## Finding a crystal with a target bulk modulus among crystals that contain nitrogen

We look for a crystal among 12 crystals that contain nitrogen with a bulk modulus of 163.3 GPa, to within 6.0 GPa. Each candidate is calculated separately, using PBE in the unnamed code. For each candidate, the volume per atom is already available from earlier calculations. The values are as follows.

```
candidate            volume per atom (Å³)
Zr3TiN2 (Amm2)                       15.2
TiSi2GeN4O2 (P1)                     13.8
Zr3HfNb2C3N3 (P31m)                  12.0
HfVN2 (Pmmn)                         10.2
AlGa4InN6 (Cm)                       12.2
ScAlGa2N4 (Pm)                       12.2
YAlIn2N4 (Cmmm)                      12.3
Hf2GeN4 (I-42d)                      13.0
Ge2SnN4 (R3m)                        11.4
AlIn2As2N (Imm2)                     21.9
Sc4InN5 (C2/m)                       11.8
ScGaInN3 (C2/c)                      11.5
```

For crystals that contain nitrogen, earlier results suggest that the bulk modulus is mostly lower when the volume per atom is larger. The choice of candidates follows this trend.

Our first calculation, for Hf2GeN4, gives a bulk modulus of 147.3 GPa. Since the value is too low, we pick AlGa4InN6, whose volume per atom is smaller at 12.2 Å³. The calculation gives 165.9 GPa. Its result is within the tolerance, so the search stops here with this crystal as the answer.